## Finding a target effective electron mass among crystals that contain aluminium

Starting from 11 crystals that contain aluminium, candidates were calculated one by one with PBE in Elk to find one with an effective electron mass of 0.118 mₑ, within 0.010 mₑ. The structures used here had first been relaxed with PBEsol. The table below lists the minimum direct gap of the candidates, taken from earlier calculations.

| candidate | structure | minimum direct gap (eV) |
|---|---|---|
| GaAlSb2 | P-4m2 | 0.544 |
| LuAlP2 | P3m1 | 1.796 |
| LiAlO2 | R-3m | 6.593 |
| AlInP2 | P-4m2 | 1.761 |
| AlAs | zinc blende | 1.952 |
| LaAlP2 | P3m1 | 0.958 |
| Al2SbP | P-4m2 | 0.639 |
| Al2SbAs | P-4m2 | 0.736 |
| Al3AsP2 | P3m1 | 2.413 |
| AlN | zinc blende | 4.135 |
| AlP | zinc blende | 3.258 |

Among crystals that contain aluminium, a larger minimum direct gap mostly went with a larger effective electron mass in earlier results, and the search made use of this.

1. First, Al3AsP2 was calculated, giving 0.329 mₑ.
2. To bring the value down, a smaller minimum direct gap was needed. GaAlSb2, with a minimum direct gap of 0.544 eV, came next and gave 0.118 mₑ.

This crystal met the target of 0.118 mₑ and was therefore the one sought.